This search determines the thickness of a film with (110) faces that brings the density of states near the Fermi level of NiCu (P4/mmm) to 1.631 states/eV per atom, within 0.004 states/eV per atom. Calculations use PBEsol and are performed in GPAW. Runs are available only at the following settings: 3.5, 7, 10.5 and 14 Å.

Run 1, at 3.5 Å: 1.760 states/eV per atom.

The first run used a setting at one end of the available range and gave a value above the target. Only settings on one side remain. The next run uses 10.5 Å and gives 1.632 states/eV per atom.

The search is terminated: the tolerance is satisfied after two runs.